At which strain along [1-100] under uniaxial stress does the mean nearest-neighbour distance of Ti3Co3Si2Ge (P-6) come to 2.375 Å? The tolerance is 0.002 Å. To answer this, I ran LDA calculations in VASP. The calculations can only be done at -2.4, -1.2, 0, +1.2 and +2.4 %.

I started at 0 %. This gives 2.378 Å. So far the result is too high. Since stretching a crystal usually moves its atoms apart, the next setting should be -1.2 %. The run with -1.2 % gives 2.370 Å. The settings -1.2 % and 0 % are neighbours. The target of 2.375 Å lies between their results. Neither result is within the tolerance. The closest one is 0 %, with 2.378 Å. A straight line between the two results reaches the target at about -0.5 %.